Calculations with PBE+D3(BJ) in the unnamed plane-wave code are performed on one candidate at a time to find which of 8 sheets that contain tungsten has an effective hole mass of 0.71 mₑ, within 0.03 mₑ. Values of the band gap are available from earlier calculations for all candidates and are collected in the table below.

| candidate | form | band gap (eV) |
|---|---|---|
| WS2 | 3 layers | 1.13 |
| W2SeS3 | single layer | 1.82 |
| W4S3O5 | single layer | 1.46 |
| Cu2WP2Cl2 | single layer | 0.83 |
| WMoSe3S | 3 layers | 0.78 |
| WMoSe4 | 4 layers | 0.90 |
| WMoSe2S2 | 5 layers | 0.86 |
| W2MoSeS5 | single layer | 1.79 |

In earlier results for sheets that contain tungsten, crystals with a larger band gap were mostly found to have a smaller effective hole mass, and this was taken into account in choosing the next candidate. A value of 1.03 mₑ is found for the first candidate, WMoSe3S. The value is too high, and WMoSe4, having a larger band gap of 0.90 eV, is therefore examined. It gives 0.86 mₑ. The last two results, joined by a straight line, indicate a band gap of approximately 1.01 eV. The candidate closest to this, WS2 (1.13 eV), gives 0.69 mₑ. The target of 0.71 mₑ is reached within the tolerance, and the search was completed after three runs with this crystal.